## Crystals that contain silver: selection by band gap

This section searches 15 crystals that contain silver for a crystal with a band gap of 3.10 eV, allowing a deviation of 0.10 eV. Calculations with HSE03 in VASP are carried out for one candidate after another. The atomic positions and cell shapes were optimized in advance with another method, r2SCAN.

Before the search, the mean atomic mass of all candidates is known. The values are given below.

```
candidate,structure,mean atomic mass (u)
Ag3AsSe4,Pmn2_1,89.3
TaAgO3,R-3c,67.4
Ag2Te,P2_1/c,114.4
AgBr,rock salt,93.9
ScAgTeS,I2_12_12_1,78.1
Na5Ag3Se4,P-43m,62.9
Ag2PdO2,Immm,70.8
Ag6AsPSe8,Pm,86.6
InAgW2O8,P2/c,59.9
Ba2CuAg3O4,C2/m,72.6
AgI,zinc blende,117.4
KAg3Se2,C2/m,86.8
BaCuAgO2,C2/c,68.1
Li2AgBi,F-43m,82.7
Ba2Cu3AgO4,C2/m,63.7
```

Earlier results for crystals that contain silver show that those with a higher mean atomic mass mostly have a smaller band gap. This guides the choice of candidates.

Starting with Ag2PdO2, the search obtains a band gap of 0.90 eV. Because the last result is too low, the search moves to a crystal with a lower mean atomic mass, namely Na5Ag3Se4 (62.9 u). The result is 1.36 eV. The result lies below the target, so the search turns to InAgW2O8, whose mean atomic mass of 59.9 u is lower. Its calculated value is 3.04 eV. This crystal meets the target of 3.10 eV within the tolerance, and the search ends after three runs.